## Adjusting pressure to reach a specified mean nearest-neighbour distance in CoRuSi4 (P4/mmm)

At which pressure does the mean nearest-neighbour distance of CoRuSi4 (P4/mmm) reach 2.321 Å, within 0.003 Å? Calculations with PBE in VASP are used to find it. The choice of setting is restricted to 0, 4, 8, 12 and 16 GPa.

A first calculation at 0 GPa yields 2.336 Å. Because pressure usually brings the atoms closer together, a value that is too high calls for a move toward 8 GPa. That run gives 2.304 Å. A straight line through the last two runs reaches the target at about 3.7 GPa. The nearest available setting is 4 GPa, which gives 2.319 Å. The target of 2.321 Å is reached at 4 GPa, with 2.319 Å, after three runs.